Looking through crystals that contain nickel for the right density of states near the Fermi level

The question was which of 12 crystals that contain nickel had a density of states near the Fermi level of 0.72 states/eV per atom, within 0.03 states/eV per atom. We calculated the density of states near the Fermi level one candidate at a time, with v2-sregTM in VASP 6.6.1. Before any of this, the crystal structures had been relaxed with r2SCAN. What we knew going in was the mean atomic mass of each candidate, shown below.

<table>
<tr><th>candidate</th><th>structure</th><th>mean atomic mass (u)</th></tr>
<tr><td>Ni2Ir7</td><td>P-31m</td><td>163</td></tr>
<tr><td>Mn4Ga5Ni</td><td>P4/mmm</td><td>63</td></tr>
<tr><td>Mn4Al5Ni</td><td>P4/mmm</td><td>41</td></tr>
<tr><td>Ni2Rh7</td><td>P-31m</td><td>93</td></tr>
<tr><td>Mn4In5Ni</td><td>P4/mmm</td><td>85</td></tr>
<tr><td>TiAl2NiCu4</td><td>Pmmm</td><td>52</td></tr>
<tr><td>Ti2NiMo</td><td>Heusler</td><td>63</td></tr>
<tr><td>NiPd2Sn</td><td>Heusler</td><td>98</td></tr>
<tr><td>Co7Ni2</td><td>P-31m</td><td>59</td></tr>
<tr><td>Ni3Sn</td><td>Fm-3m</td><td>74</td></tr>
<tr><td>NiPt</td><td>P4/mmm</td><td>127</td></tr>
<tr><td>Fe7Ni2</td><td>P-31m</td><td>56</td></tr>
</table>

Among crystals that contain nickel, earlier results showed a higher mean atomic mass mostly going with a higher density of states near the Fermi level, and that guided which candidate we picked.

Our first calculation was for Mn4Al5Ni and gave a density of states near the Fermi level of 0.49 states/eV per atom.

That was too low, so the next crystal had a higher mean atomic mass. It was Mn4Ga5Ni, with 63 u, and it gave 0.45 states/eV per atom.

The result for Mn4Ga5Ni moved away from the target, against the rule of thumb, so mean atomic mass was not all that mattered. We went on with the search. Since the result was below the target, we moved to a higher mean atomic mass and took Ni2Rh7 (93 u), which gave 1.48 states/eV per atom.

Going by a straight line through the two latest results, we wanted a mean atomic mass near 71 u. That pointed to Ni3Sn, with 74 u, which gave 0.70 states/eV per atom.

That result met the target, and we were done after four runs.